The task is to find, among 14 crystals of three elements, a crystal with a band gap of 4.571 eV, within 0.200 eV. Candidates are calculated one at a time with B3LYP in VASP. Prior to these calculations, the structures were relaxed with r2SCAN.

Each candidate is listed below with its mean atomic mass, which is already known.

\begin{tabular}{lr}
\hline
candidate & mean atomic mass (u) \\
\hline
Ba4Ti3O10 (Cmce) & 50.17 \\
InAlN2 (P2/m) & 42.45 \\
LuScO3 (R3m) & 53.58 \\
SnPbO3 (cubic perovskite) & 74.78 \\
Al2BN3 (P3m1) & 17.80 \\
HgCdTe2 (P3m1) & 142.05 \\
LaNbS4 (I4\_1/a) & 60.01 \\
TiSnF6 (Fm-3m) & 35.07 \\
LaNbO4 (P-4m2) & 49.30 \\
HgCdTe2 (Pmc2\_1) & 142.05 \\
In4TeS3 (P2\_1) & 85.38 \\
Si2GeO6 (C2/c) & 24.98 \\
Ca4Te3Se (P-4m2) & 77.76 \\
ScInO3 (R3m) & 41.55 \\
\hline
\end{tabular}

Among crystals of three elements, those with a higher mean atomic mass have mostly had a smaller band gap in earlier results, and the search uses this as a guide. The first candidate is HgCdTe2 (P3m1), with a calculated band gap of 0.807 eV. Too low. Moving to a lower mean atomic mass, the next candidate is LuScO3 (53.58 u), with a result of 4.928 eV. Drawing a straight line through the two latest results gives a mean atomic mass of roughly 61.24 u. Among the candidates left, LaNbS4 (60.01 u) is closest and gives 2.542 eV. The search ends without a match. From the results so far and the rule that guided the search, the wanted crystal should have a mean atomic mass between 53.58 u and 60.01 u, but none of the untried candidates lies in that interval. The closest result was that of LuScO3, at 4.928 eV.